**Finding the pressure that gives CdO (rock salt) the lattice parameter a we want**

Which pressure gives CdO (rock salt) a lattice parameter a of 4.6485 Å, to within 0.0040 Å? We find out by calculating with PET-OMAD-S in UPET. Here the calculations cover 0, 2, 4, 6 and 8 GPa and no other settings.

We begin with 0 GPa, which gives 4.6976 Å.

Right now we are too high. Here the physics helps: pressure usually shortens the lattice parameters. That points us to 4 GPa, which gives 4.6552 Å.

That step goes the right way but not far enough, so we push on to 8 GPa, which gives 4.6189 Å.

The target falls between what we get at 4 GPa and at 8 GPa. We try 6 GPa, in between, and it gives 4.6365 Å.

The results for the neighbouring settings 4 GPa and 6 GPa straddle 4.6485 Å, but neither comes within the tolerance. 4 GPa is the closer of the two and gives 4.6552 Å. Joining the two results with a straight line, we reach 4.6485 Å at about 4.7 GPa.